The question is at what biaxial strain in the (100) plane the density of Al2GaInO6 (Cm) equals 4.91 g/cm³, give or take 0.01 g/cm³. Each run is a PBEsol calculation in VASP 6.6.1. Only a fixed set of settings can be run here: 0, +1.5, +3 and +4.5 %.

Run one is at 0 % and yields 5.07 g/cm³.

The value so far is too high. Since stretching a crystal usually lowers its density, the next setting to try is +1.5 %. It gives 5.01 g/cm³.

The linear estimate from the last two runs is about +4.0 %. The closest available setting is +4.5 %, and it gives 4.91 g/cm³.

Good enough. The search is finished.